**A target volume per atom among crystals that contain copper**

The search covers 15 crystals that contain copper. For each candidate, MACE calculates the volume per atom with MACE-MPA-0+D3(BJ). The target is 23.0 Å³, with a tolerance of 0.5 Å³.

The search uses the known mean atomic mass of each candidate, given below.

```
candidate,structure,mean atomic mass (u)
GaCuBr4,P2/m,75.5
Cu3AgO2,Cmce,55.1
CuScO2,R-3m,35.1
Cu2Se,Pn-3m,68.7
NaTiCuN2,P-4m2,32.5
BaCuF4,Cmc2_1,46.1
VCu3SeS3,R3m,52.1
NaCu7O4,P2/m,44.3
AlCuS2,P6_3/mmc,38.7
CuAgS,Cmcm,67.8
AlInCu2O4,C2/m,41.6
Cu8SeO3,F-43m,52.9
K2CuBiBr6,Fm-3m,83.0
ScInCu2O4,P-31m,43.9
YIn2Cu3O6,C2/m,50.4
```

The choice of candidates is guided by earlier results for crystals that contain copper. In these, the volume per atom is mostly larger when the mean atomic mass is higher.

Cu3AgO2 is calculated first. It gives 13.9 Å³. The result lies below the target. The search moves to a higher mean atomic mass. The next candidate is GaCuBr4, with 75.5 u. It yields 25.3 Å³. The linear estimate through the last two points is a mean atomic mass of about 71.4 u. No remaining candidate matches it exactly. Cu2Se is nearest, at 68.7 u, and gives 22.8 Å³. This crystal is the one that was looked for. The search ends here.